To find an ionisation energy of 5.15 eV, within 0.06 eV, among 8 films that contain gallium, we calculate the ionisation energy of single candidates in turn, with PBEsol in VASP 6.6.1. We did not relax the structures with the same method: that step had already been done with r2SCAN.

Earlier calculations give the following values of band gap for the candidates.

```
candidate           crystal structure    film  band gap (eV)
Al2GaInN4(100)                    I-4  11.3 Å           0.46
InGaZnO4(11-20)                   R3m   8.2 Å           1.37
Al2GaAs3(010)                    Imm2  12.2 Å           0.97
AlGa2In2Sb5(11-20)                R3m   9.0 Å           0.70
Ga2SbAs(11-20)                   P3m1  10.6 Å           0.78
GaSb(10-10)                  wurtzite  11.4 Å           0.40
AgGaS2(110)                     I-42d   8.2 Å           1.74
SrGaSiH(11-20)                   P3m1   8.4 Å           0.50
```

A useful guide comes from earlier results for films that contain gallium. Those with a larger band gap mostly have a higher ionisation energy, so we pick candidates with this in mind.

1. We begin with Al2GaInN4(100), for which the calculation gives 4.92 eV.
2. This is too low, so we turn to a crystal with a larger band gap: AlGa2In2Sb5(11-20), whose band gap is 0.70 eV. It gives 4.66 eV.
3. The result for AlGa2In2Sb5(11-20) moved away from the target, against the rule of thumb, so the band gap is not all that counts. We continue the search. Since we are below the target, we choose a crystal with a larger band gap. Al2GaAs3(010), at 0.97 eV, gives 5.17 eV.

This is the crystal we were looking for, and the search ends here after three runs.